For Zr2SiGeO8 (I-4), which biaxial strain in the (100) plane gives a mean nearest-neighbour distance of 1.7705 Å, within 0.0006 Å? We answer this with calculations in LAMMPS, using rigid-ion Morse. Only the settings -2, -1, 0, +1 and +2 % are available for calculation.

The search starts at +1 %. The result there is 1.7726 Å. So far the result is too high. Given that stretching a crystal usually moves its atoms apart, the setting on the side indicated is -1 %, and it yields 1.7673 Å. The last two points, joined by a straight line, reach the target at about +0.2 %. The closest available setting, 0 %, gives 1.7708 Å. The value lies inside the tolerance, so the search finishes with three runs.